For Sn (I4_1/amd), the strain along [100] under uniaxial stress is sought at which the mean nearest-neighbour distance comes to 3.076 Å, with a tolerance of 0.001 Å. The runs are SevenNet-l3i5 calculations performed in SevenNet 0.13.0. The set of settings at which runs are possible is limited to 0, +0.5, +1 and +1.5 %.

Starting at 0 %, the calculation returns 3.074 Å.

The current value is too low. It is known that stretching a crystal usually moves its atoms apart. The search therefore moves to +0.5 %, which yields 3.076 Å. At +0.5 %, the value of 3.076 Å falls within the tolerance, which concludes the search after two runs.